This section determines, by MACE-MPA-0+D3(BJ) calculations in MACE, the strain along [010] under uniaxial stress for which the transverse strain of Li2TaNbO6 (C2) is 0.17 %, within 0.03 %. Results may be obtained at -2, -1, +1 and +2 %, but not at intermediate or other settings.

Starting at −2 %, the calculation gives 0.31 %.

At this stage the result was too high. It is known that a crystal that is stretched in one direction usually shrinks across it. Accordingly, the search moved to +1 %, where the calculated value was −0.15 %.

Drawing a straight line through the two latest results gives about −1.1 % for the target. The run is made at −1 %, the nearest available setting, and yields 0.15 %.

As this is within the tolerance of the target value, no further runs were made. The search required three runs.